Question: at which biaxial strain in its plane does the film height of SnSb2Te2S2 (single layer) reach 10.48 Å, within 0.03 Å? Calculations with revPBE in GPAW 26.7.0 answer it. Runs are available only at -1, -0.5, 0, +0.5 and +1 %.

The search starts at -1 %. The result is 11.06 Å. The first run sat at an extreme setting and came out too high. That leaves settings on one side only. 0 % is next. It gives 10.66 Å. By a straight line through the last two results, the target lies near +0.45 %. So the next run is at +0.5 %. It gives 10.56 Å. A linear estimate from the last two runs puts the target at about +0.90 %. The next run is at +1 %, the nearest setting. Result: 10.47 Å. This is within the tolerance. The search ends.